**Screening crystals of three elements by minimum direct gap**

We search 11 crystals of three elements for a minimum direct gap of 1.4 eV within 0.1 eV, calculating each candidate separately with PW91 in FLEUR. The crystal structures come from an earlier relaxation with LDA. Each candidate comes with a known mean atomic mass, listed below.

\begin{tabular}{lr}
\hline
candidate & mean atomic mass (u) \\
\hline
Pb5SeS4 (I4/mmm) & 124.3 \\
La2I3Cl3 (Amm2) & 95.6 \\
Al3AsP2 (P3m1) & 36.3 \\
KScO2 (R-3m) & 29.0 \\
Cd2TeSe (P3m1) & 107.8 \\
AlAgO2 (R-3m) & 41.7 \\
KMgSb (P4/nmm) & 61.7 \\
In3AsP2 (P3m1) & 80.2 \\
Cd4Te3Se (P-43m) & 113.9 \\
TiPbO4 (Cmmm) & 53.2 \\
La2I3Br3 (Amm2) & 112.3 \\
\hline
\end{tabular}

Among crystals of three elements, a higher mean atomic mass mostly goes with a smaller minimum direct gap, according to earlier results. The search uses this to pick candidates.

First, we calculate AlAgO2 and obtain 2.3 eV. That is too high, so the next candidate has a higher mean atomic mass: KMgSb, at 61.7 u. It gives 1.4 eV. This crystal meets the target, and the search ends.